The question is at which share of Ga replaced by In the formation energy of AlGa (Pm) reaches 0.064 eV/atom, within 0.006 eV/atom. Calculations with PBEsol in the unnamed code answer it. Each run must use one of the settings 0, 25, 50, 75 and 100 %.

Starting at 75 % gives a value of 0.111 eV/atom. The target is lower. With one run only, the way to go is unclear. The next run is at 50 %. It gives 0.104 eV/atom. The direction was right, the step too short. A run at 25 % goes further. The result is 0.068 eV/atom. This is close enough to the target. No further runs are needed.